### Finding the biaxial strain in the (11-20) plane that gives WMo2N3 (P-6m2) a chosen mean nearest-neighbour distance

This section searches for the biaxial strain in the (11-20) plane that brings the mean nearest-neighbour distance of WMo2N3 (P-6m2) to 2.133 Å, to within 0.002 Å, using PBEsol calculations in VASP. Calculations can be run only at the settings -2, -1, 0, +1 and +2 %, so the answer has to be taken from among these values.

The search starts at 0 %, with a result of 2.157 Å.
It is known that stretching a crystal usually moves its atoms apart. As the value obtained so far is too high, the search moves to -2 %, and the result there is 2.134 Å.
Since this falls within the tolerance, the search is complete after two runs.